Cs2Pb2I3Cl3 (P-4m2): setting lattice parameter a by pressure

Cs2Pb2I3Cl3 (P-4m2): the pressure that gives a lattice parameter a of 6.0934 Å within 0.0200 Å is sought. Each run uses PBE in the unnamed plane-wave code. The grid of settings is fixed at 0, 1.5, 3 and 6 GPa, so every run has to use one of these.

First run at 1.5 GPa gives 5.9307 Å.

Current result: too low. Because pressure usually shortens the lattice parameters, 0 GPa is the setting to try next. The run gives 6.0982 Å. This is within tolerance of the target, so the search ends.